Goal: find which of 10 crystals that contain carbon has an effective hole mass of 0.96 mₑ, within 0.03 mₑ. Candidates are calculated one at a time with LDA in SIESTA.

Earlier calculations give the following band gap for the candidates:

```
candidate,structure,band gap (eV)
Mg2CdC3N6,C2/m,2.732
TiSi2C3,P6_3mc,1.066
B2CS,R3m,0.830
Sb2CO5,Imm2,0.965
HfSi3C4,P3m1,0.872
CaP2C,R-3m,0.508
HfSiC2,P6_3mc,0.957
GeSn6C5,P31m,0.345
CuTeCN,P6_3mc,1.516
GeC,zinc blende,1.673
```

Earlier results for crystals that contain carbon show that those with a larger band gap mostly have a larger effective hole mass. This guides the choice.

The first candidate is TiSi2C3, with an effective hole mass of 0.74 mₑ. The result is below the target, so the next candidate has a larger band gap. CuTeCN, at 1.516 eV, gives 0.35 mₑ. The result for CuTeCN moved away from the target, against the rule of thumb, so band gap is not all that counts. The search continues. Since the value is too low, we pick Mg2CdC3N6, whose band gap is larger at 2.732 eV. The result is 0.96 mₑ. With the target, 0.96 mₑ, met, this is the crystal sought. The search ends after three runs.